# Finding the biaxial strain in the (001) plane that gives BP (zinc blende) a target in-plane stress

You vary the biaxial strain in the (001) plane for BP (zinc blende) until its in-plane stress comes to -13.647 GPa within 1.000 GPa. The calculations run in ABINIT with PBEsol. You can run the calculation only at -3, -1.5, +1.5 and +3 %.

At +1.5 %, the first calculation yields 5.534 GPa. So far the result is too high. We know that more stretching needs more tensile stress. This tells us which side to search, and the next run uses -3 %, which gives -12.958 GPa. The value is within the tolerance, and the search ends after two runs.